We search for the pressure that brings the Fermi velocity of Ru (hcp) to 6.674 ×10⁵ m/s within 0.007 ×10⁵ m/s, using WC in Quantum ESPRESSO 7.5. The setup permits calculations at 0, 2, 4 and 6 GPa and at no other settings.

Starting at 2 GPa, the result is 6.585 ×10⁵ m/s. That is too low, and one run does not show which way to go, so the second run uses 4 GPa. It gives 6.631 ×10⁵ m/s. The linear estimate from the last two runs puts the target near 5.9 GPa. We run the closest setting, 6 GPa, and get 6.675 ×10⁵ m/s. The result lies within the tolerance, which ends the search after three runs.